### Finding a crystal with a given formation energy among crystals that contain bismuth

We are looking for a crystal among 12 crystals that contain bismuth whose formation energy is −1.69 eV/atom to within 0.08 eV/atom. The formation energy is calculated for one candidate after another, using PBEsol in VASP 6.6.1.

Before starting, it helps to look at the mean nearest-neighbour distance of the candidates, which earlier calculations have already provided.

```
candidate           mean nearest-neighbour distance (Å)
BiSb (P2/m)                                       2.972
TaVBi2O8 (P2/c)                                   1.879
La2NiBiO6 (P4/mmm)                                2.120
GaBi (R-3m)                                       3.219
InBi2 (P6/mmm)                                    3.260
K2BiSbTe4 (C2/m)                                  3.186
Bi2P2Te2S (P2/m)                                  2.669
In3Ag5Bi4 (Pmm2)                                  2.996
Ge2Bi2Te4Se (Cm)                                  2.819
CdBiS2I (C2/m)                                    2.663
AlGa5Bi6 (P3m1)                                   2.738
AlIn2Bi3 (P3m1)                                   2.826
```

Earlier results for crystals that contain bismuth show that those with a larger mean nearest-neighbour distance mostly have a higher formation energy. We used this to guide our choice of candidates.

The calculation for GaBi, the first candidate, gives 0.15 eV/atom. Since we are above the target, we look for a smaller mean nearest-neighbour distance. For La2NiBiO6 it is 2.120 Å, and the result is −2.00 eV/atom. That lies below the target, so we move to CdBiS2I, which has a larger mean nearest-neighbour distance of 2.663 Å. The calculation gives −0.54 eV/atom. At this point the search comes to an end. The rule and the results so far call for a mean nearest-neighbour distance between 2.120 Å and 2.663 Å, but every candidate still untried lies outside that range. The closest value obtained was −2.00 eV/atom, for La2NiBiO6.